The question was at which biaxial strain in the (110) plane the in-plane stress of CsCaCl3 (cubic perovskite) reached 0.7 GPa, within 0.2 GPa. We answered it with r2SCAN+rVV10 calculations in the unnamed plane-wave code. The available settings were -3, -1.5, +1.5 and +3 %. No others could be used.

At +3 %, the first run gave 1.5 GPa.

The current value was too high. The next step followed from the fact that more stretching needs more tensile stress. We chose +1.5 %. It gave 0.8 GPa.

That met the tolerance. The search was over after two runs.